### TaN (WC type): adjusting pressure to reach a wanted volume per atom

The aim here is a volume per atom of 10.506 Å³ for TaN (WC type), accurate to 0.020 Å³, and the setting to vary is the pressure. All runs use MS2 in VASP. The calculations are limited to a fixed set of settings, namely 0, 3, 6 and 12 GPa, and no values in between are available.

The first calculation is done at 0 GPa. It gives 10.688 Å³. The value so far is too high. Since pressure lowers the volume per atom, the next setting should lie on the side this indicates, and so we take 3 GPa, which gives 10.601 Å³. From a linear estimate based on the last two runs, the target should lie near 6.3 GPa. The run at 6 GPa, as close as the settings allow, gives 10.519 Å³. The result is close enough to the target of 10.506 Å³, and no further runs are needed.